I am searching for the biaxial strain in the (0001) plane that brings the density of Ru (hcp) to 12.43 g/cm³, within 0.03 g/cm³. Each run is a PBEsol calculation in VASP. I can only run the calculations at -1, 0, +1 and +2 %.

Starting at 0 %, I get 12.60 g/cm³.

The current value is too high, and stretching a crystal usually lowers its density. That points me to +1 %, which came out at 12.42 g/cm³. That matches 12.43 g/cm³ within tolerance. Done.